# Target Debye temperature among crystals of space group I-4m2

This search looked among 14 crystals of space group I-4m2 for one with a Debye temperature of 263 K, within 8 K, calculating one candidate after another with r2SCAN in VASP. The table below lists the known mean atomic mass of each candidate.

```
candidate,mean atomic mass (u)
Ga3SbAs2,80.13
AlIn2Sb3,103.65
Mg3Hg2Te5,111.21
Al2BAsP2,33.61
AlIn4P5,64.11
In3As2P,87.55
Ga3AsP2,57.67
Cd3Se2S,87.87
Al2CuAsSe2,58.40
Al4GaSb2As3,64.59
Al2GaSb3,81.49
In3AsP2,80.22
Mg4CdSe3S2,51.07
Al2CuPSe2,51.07
```

Earlier results for crystals of space group I-4m2 showed that those with a higher mean atomic mass mostly had a lower Debye temperature. This guided the choice of candidates.

For AlIn4P5, the first candidate, the Debye temperature came out as 335 K. Being too high, the result pointed to a higher mean atomic mass. In3AsP2 (80.22 u) was calculated next and gave 284 K. By a straight line through the last two points, the target lay at a mean atomic mass of about 86.85 u. Among the remaining candidates In3As2P was nearest (87.55 u) and gave 265 K. That result was within the tolerance, and the search among the crystals ended with this one.